I searched for the biaxial strain in the (10-10) plane that gives LaCrGe3 (P6_3/mmc) a mean nearest-neighbour distance of 2.66 Å, accepting a deviation of 0.01 Å. All runs used PET-OMat-S with UPET. It should be said that the calculations are restricted to -3, -1.5, 0, +1.5 and +3 %.

At 0 %, the calculation gives 2.63 Å. At this point the result is too low. It is known that stretching a crystal usually moves its atoms apart, so the search moves to +3 %. This gives 2.66 Å. This meets the target within the tolerance. The search is complete after two runs.